# Finding the strain along [110] under uniaxial stress that gives Cu (fcc) the wanted volume per atom

We seek the strain along [110] under uniaxial stress at which Cu (fcc) attains a volume per atom of 11.37 Å³ to within 0.01 Å³, determining it through PBEsol calculations in VASP. Only the settings -0.8, 0, +0.8 and +1.6 % are accessible to the calculations, which restricts the comparison to these points.

At 0 %, the initial calculation yields 11.34 Å³. The result so far was too low, and since stretching a crystal usually gives it more volume, the next run used +1.6 %, which gave 11.39 Å³. A linear estimate based on the two latest runs gives roughly +0.96 %, and the calculation at the closest available setting, +0.8 %, returns 11.37 Å³. The result is therefore close enough to the target, and the search concluded after three runs.